## Which strain along [0001] under uniaxial stress gives MgSiO3 (R3c) the wanted transverse strain

At which strain along [0001] under uniaxial stress does MgSiO3 (R3c) reach a transverse strain of 0.274 %, to within 0.050 %? This is settled by PBE calculations run in VASP. Runs can be done at -3, -1.5, +1.5 and +3 % only.

First run at +1.5 %: −0.236 %. Result too low at this point. It is known that a crystal that is stretched in one direction usually shrinks across it. Following that, −1.5 % was tried and gave 0.262 %. This meets the tolerance. Search finished.